The volume per atom of LiCoO2 (R-3m) was to be brought to 8.113 Å³, within 0.004 Å³, by choosing the strain along [0001] under uniaxial stress. Each run used vdW-DF-cx in SIESTA 5.4.2. Runs were possible only at 0, +0.5, +1 and +1.5 %.

The search started at +0.5 %, which gave 8.086 Å³. It is known that stretching a crystal usually gives it more volume. Because the current value was too low, +1 % was chosen next. It gave 8.114 Å³. The result fell inside the tolerance, so no further runs were made. The search took two runs. Between the runs, 8.113 Å³ itself corresponded to about +0.982 %, by interpolation.